How the strain along a shortest lattice vector under uniaxial stress controls the electron affinity of MoS2 (single layer)

The question is this. At which strain along a shortest lattice vector under uniaxial stress does the electron affinity of MoS2 (single layer) reach 3.981 eV, within 0.020 eV? Calculations with PBEsol in CP2K will answer it. The choice of setting is limited. A run can be made at -1.5, 0, +1.5 and +3 % only.

The first setting is 0 %. It gives 4.077 eV. The value is above the target. The direction to move is not yet known, so we try +3 %. The result is 4.276 eV.

The last two runs define a straight line. It meets the target at roughly -1.4 %. The closest setting available is -1.5 %, with a result of 3.973 eV. That value falls within the tolerance, and the search stops here.